**Finding a crystal with a chosen Young's modulus among crystals that contain zinc**

Among 9 crystals that contain zinc, a crystal is sought whose Young's modulus is 214 GPa, within 5 GPa. Each candidate is calculated in turn with SevenNet-0, using SevenNet.

From earlier calculations, the candidates have the following values of formation energy.

```
candidate                  formation energy (eV/atom)
Mg4ZnCdO6 (P-3m1)                               -2.19
ZnInNiSn (P3m1)                                 -0.17
Mg6ZnO7 (I4/mmm)                                -2.53
MnZn4S5 (P6_3mc)                                -0.76
TaZnO3 (cubic perovskite)                       -1.93
MgZnSn2As4 (Ama2)                               -0.25
MgZn4CdO6 (R3)                                  -1.59
Zn3Be3Se2S4 (Cm)                                -0.85
Zn2Al2O5 (P6_3/mmc)                             -2.26
```

Among crystals that contain zinc, a higher formation energy has in earlier results mostly gone with a lower Young's modulus. The search makes use of this.

The search begins with MnZn4S5. Its Young's modulus is calculated as 66 GPa. As the value is below the target, Zn2Al2O5 is tried next, having a lower formation energy (-2.26 eV/atom). It yields 146 GPa. The result falls short of the target, so the search turns to a lower formation energy. With Mg6ZnO7, whose formation energy is -2.53 eV/atom, the value is 213 GPa. With the target at 214 GPa, this result is close enough, and the search concludes with this crystal.